**Search among crystals of space group Cm that contain selenium for a given formation energy**

The question is which of 8 crystals of space group Cm that contain selenium reaches a formation energy of -0.766 eV/atom, with a tolerance of 0.030 eV/atom. Candidates are calculated individually with PET-OMat-S+D3(BJ) in UPET. The candidates and their known mean atomic mass are as follows.

| candidate | mean atomic mass (u) |
|---|---|
| W2Mo2SeS7 | 72 |
| AlGaIn4Se3S3 | 74 |
| ZrHf2Se2S4 | 82 |
| Al2TeSe | 65 |
| Sc2Bi2Te3Se3 | 113 |
| InBi2SbTeSe5 | 118 |
| InSb3Te4Se2 | 115 |
| InBi2SbTe3Se3 | 127 |

Among crystals of space group Cm that contain selenium, a higher mean atomic mass has mostly gone with a higher formation energy in earlier results. The choice of candidates follows this trend. Starting with InBi2SbTe3Se3, the result is -0.289 eV/atom. Since the value is above the target, a crystal with a lower mean atomic mass is chosen next. This is Sc2Bi2Te3Se3 (113 u), which gives -0.747 eV/atom. This crystal meets the target, which ends the search.